Here the volume per atom of TiSiO4 (P2) should come out at 15.161 Å³, within 0.020 Å³. The unknown is the biaxial strain in the (001) plane. We search for it with rigid-ion Morse runs in LAMMPS. Calculations can be run at -1.5, -1, -0.5 and 0 %, and at no other setting.

To begin, we take 0 %. This yields 15.532 Å³. The result so far is too high. Physics gives a guide here: stretching a crystal usually gives it more volume. Following it, we choose -0.5 % and obtain 15.410 Å³. On a straight line through the last two results, the target lies at about -1.52 %. At -1.5 %, the nearest available setting, we get 15.148 Å³. That is close enough to 15.161 Å³. The search stops after three runs.